At what strain along [11-20] under uniaxial stress does the mean nearest-neighbour distance of Ge2As2Te5 (P-3m1) reach 2.885 Å, within 0.001 Å? We answer this with calculations using vdW-DF-cx in VASP 6.6.1. Only the following settings are available for runs: -2.25, -1.5, -0.75 and 0 %.

A first calculation at 0 % yields 2.901 Å. Because stretching a crystal usually moves its atoms apart, a result that is too high points toward −1.5 %. Running at −1.5 %, we obtain 2.891 Å.

Drawing a straight line through the last two results, we expect the target near −2.40 %. We run at −2.25 %, the closest setting available, and obtain 2.885 Å. We have reached the target of 2.885 Å within the tolerance, which ends the search.